At what thickness of a film with (110) faces does the mean nearest-neighbour distance of Ru (fcc) reach 2.589 Å, within 0.006 Å? This is determined by calculations with r2SCAN in the unnamed code. Runs can be carried out at the following settings only: 4, 8, 12 and 16 Å.

A first run is made at 4 Å. It gives 2.494 Å. The first value, obtained at the extreme setting, falls short of the target. Only one side is left open, and the next run, with 12 Å, gives 2.590 Å. Since this is within the tolerance, the search is closed, having taken two runs in total.